For YSb (rock salt), the mean nearest-neighbour distance depends on the share of Sb replaced by As. Using PBE in Quantum ESPRESSO 7.5, we search for the share of Sb replaced by As that gives 2.912 Å, within 0.004 Å. Consider only 0, 33.3, 66.7 and 100 %, since runs at any other setting are not possible here.

At 66.7 %, the calculation yields 2.923 Å.

Since the value is too high and one run does not fix the direction, a second point is taken at 100 %. It gives 2.912 Å. Since this agrees with the target 2.912 Å within the tolerance, the search stops here.